Target band gap among crystals of two elements

Among 11 crystals of two elements, I search for a band gap of 4.77 eV within 0.20 eV, using r2SCAN+rVV10 in the unnamed plane-wave code for one candidate after another.

Below, the candidates are listed with their known mean atomic mass.

| candidate | structure | mean atomic mass (u) |
|---|---|---|
| MgH2 | CdCl2 type | 8.77 |
| TiTe2 | CdI2 type | 101.02 |
| RbCl | CsCl type | 60.46 |
| Ta2O5 | I4/mmm | 63.13 |
| NiI2 | R-3m | 104.16 |
| SnSe | Fm-3m | 98.84 |
| ZnF2 | CdCl2 type | 34.46 |
| TiS2 | CdI2 type | 37.33 |
| HfO2 | Pbca | 70.16 |
| SnBr4 | P2_1/c | 87.67 |
| GeTe | Fm-3m | 100.11 |

In earlier results for crystals of two elements, the band gap mostly falls as the mean atomic mass rises, so a higher mean atomic mass points to a smaller band gap. I picked candidates on that basis.

For SnSe, the first candidate, I get 0.38 eV. To bring the value up, I pick ZnF2, with a lower mean atomic mass (34.46 u), and get 4.61 eV. So this crystal is the one I was looking for, found after two runs.